**A screen of films with (11-20) faces for a chosen ionisation energy**

Among 12 films with (11-20) faces, we look for an ionisation energy of 5.98 eV within 0.05 eV. Candidates are run one after another with PBE+D3(BJ) in SIESTA. Geometries were relaxed with PBEsol before the runs reported here.

The table below lists the band gap for each candidate, as known from earlier calculations.

\begin{tabular}{lrrr}
\hline
candidate & crystal structure & film & band gap (eV) \\
\hline
MgZnSeS(11-20) & R3m & 10.0 Å & 2.59 \\
Na3I2Br(11-20) & P-6m2 & 8.6 Å & 3.90 \\
LiAlO2(11-20) & R-3m & 8.4 Å & 3.62 \\
HgCdTe2(11-20) & P3m1 & 4.6 Å & 2.31 \\
Al4Ga2Sb3As3(11-20) & – & 9 Å, As at the surface & 0.85 \\
GaAlAs2(11-20) & P3m1 & 4.0 Å & 1.96 \\
Al4Ga2Sb3P3(11-20) & – & 9 Å, P at the surface & 0.67 \\
GaN(11-20) & R-3m & 9.4 Å & 0.59 \\
CdHg4Te4Se(11-20) & R3m & 9.1 Å & 1.07 \\
Be2CdHgS4(11-20) & P3m1 & 3.7 Å & 2.71 \\
Ga2InP3(11-20) & P3m1 & 3.9 Å & 1.88 \\
Al5Sb4As(11-20) & R3m & 8.6 Å & 0.77 \\
\hline
\end{tabular}

Guiding the search is a trend seen earlier in films with (11-20) faces, whose members with a larger band gap mostly show a higher ionisation energy.

First up is GaN(11-20): 4.21 eV. Since the result falls short, the next pick has a larger band gap: Na3I2Br(11-20) at 3.90 eV, yielding 5.95 eV. This crystal is the one sought, so the search ends after two runs.